# Selection by effective electron mass among crystals of three elements

Target for this search: an effective electron mass of 0.79 mₑ, within 0.03 mₑ, among 9 crystals of three elements. The candidates are calculated one by one with v2-sregTM in VASP. All calculations start from geometries relaxed with HSE06.

From previous calculations, the following values of the band gap are known for the candidates.

```
candidate,band gap (eV)
CaPb2O5 (C2/c),0.639
Y2C3N6 (C2/m),2.448
CaCu2S2 (P-3m1),1.267
CaCu2Te2 (P-3m1),1.181
CaSi2O5 (C2/c),5.196
CaCu2Se2 (P-3m1),0.902
Ga2In3P5 (I-4m2),1.170
TiSiO4 (F-43m),4.383
CaSn2O5 (C2/c),1.907
```

In earlier work on crystals of three elements, crystals with a larger band gap have mostly shown a larger effective electron mass. The next candidate is chosen with this in mind.

The search began with CaCu2S2. Its effective electron mass came out as 0.20 mₑ.

Too low. Following the rule of thumb, Y2C3N6 was chosen next for its larger band gap of 2.448 eV, and it gave 0.79 mₑ.

This identifies the crystal in question, and no further candidates were examined.